I wanted one of 12 sheets that contain selenium with a minimum direct gap of 1.06 eV, within 0.04 eV. The candidates were calculated one by one with r2SCAN+D3(BJ) in VASP.

Here is the mean nearest-neighbour distance for each candidate, taken from earlier calculations:

<table>
<tr><th>candidate</th><th>form</th><th>mean nearest-neighbour distance (Å)</th></tr>
<tr><td>Hf4TiSe10</td><td>2 layers</td><td>2.6276</td></tr>
<tr><td>Ga3In3Se4S2</td><td>2 layers</td><td>2.4722</td></tr>
<tr><td>ZrHfSe3S</td><td>3 layers</td><td>2.6075</td></tr>
<tr><td>W3TeSe2S3</td><td>2 layers</td><td>2.4737</td></tr>
<tr><td>CdSnTeSe</td><td>single layer</td><td>2.7622</td></tr>
<tr><td>GeSnSe3S</td><td>single layer</td><td>2.5407</td></tr>
<tr><td>Hf3Te2Se3S</td><td>2 layers</td><td>2.6649</td></tr>
<tr><td>HfPt3Se5S3</td><td>single layer</td><td>2.4602</td></tr>
<tr><td>HfSnSe2S2</td><td>2 layers</td><td>2.5973</td></tr>
<tr><td>Hf2TiSe3S3</td><td>2 layers</td><td>2.5239</td></tr>
<tr><td>GaInSe2</td><td>turned 180°, Se over a hollow</td><td>2.5559</td></tr>
<tr><td>ZrSeS2</td><td>2 layers</td><td>2.3896</td></tr>
</table>

Among sheets that contain selenium, the earlier data show mean nearest-neighbour distance and minimum direct gap mostly moving in opposite directions: a larger mean nearest-neighbour distance usually means a smaller minimum direct gap. The choice of candidates follows that.

1. I started with Hf4TiSe10, which gives 0.39 eV.
2. Too low. Moving to a smaller mean nearest-neighbour distance, the next candidate is W3TeSe2S3 (2.4737 Å), which gives 0.67 eV.
3. The value falls short, so the search moves to a smaller mean nearest-neighbour distance. ZrSeS2, with 2.3896 Å, comes out at 1.07 eV.

This one meets the target of 1.06 eV, so the search ends here after three runs.